This search looks for the pressure that gives H4C8N (P-1) a minimum direct gap of 2.27 eV, allowing 0.02 eV. All runs are done in VASP 6.6.1 with HSE06+D3. The available settings are restricted to 0, 1, 2, 3 and 4 GPa.

Starting point: 4 GPa, with a result of 1.87 eV. Because the starting setting lies at the edge of the range and its result is too low, the remaining settings all lie on one side. Of these, 3 GPa is run next and yields 1.95 eV. A straight line through the two latest results gives about −1.0 GPa. The nearest setting that can be used is 0 GPa. It gives 2.26 eV. That lies within the tolerance, so no further run is needed. Total: three runs.